### Searching crystals of space group P2_1/c for a target minimum direct gap

The search covers 12 crystals of space group P2_1/c. The goal is a minimum direct gap within 0.10 eV of 0.57 eV, computed with PBEsol in Quantum ESPRESSO 7.5 for one candidate after another. The following table gives the mean atomic mass, already known, for each candidate.

| candidate | mean atomic mass (u) |
|---|---|
| TaIrO4 | 73 |
| NaCO2 | 17 |
| HgPtO2 | 107 |
| RbAuBr4 | 100 |
| YScAl2O6 | 28 |
| BaPO3 | 43 |
| NaAuCl4 | 60 |
| CsSb | 127 |
| ZrS2 | 52 |
| LiLa2TaO6 | 56 |
| KLa2TaO6 | 59 |
| ZrHfO4 | 56 |

Earlier calculations on crystals of space group P2_1/c show mean atomic masses and minimum direct gaps mostly moving in opposite directions: a higher mean atomic mass tends to come with a smaller minimum direct gap. The search relies on this.

We begin with LiLa2TaO6. Its minimum direct gap comes out as 3.99 eV. The value is too high. Moving to a higher mean atomic mass, we take HgPtO2, whose mean atomic mass is 107 u, and obtain 0.97 eV. Drawing a straight line through the last two points gives a mean atomic mass of about 114 u for the target. CsSb, with 127 u, is the nearest remaining candidate and gives 0.59 eV. This crystal is the match, and the search concludes.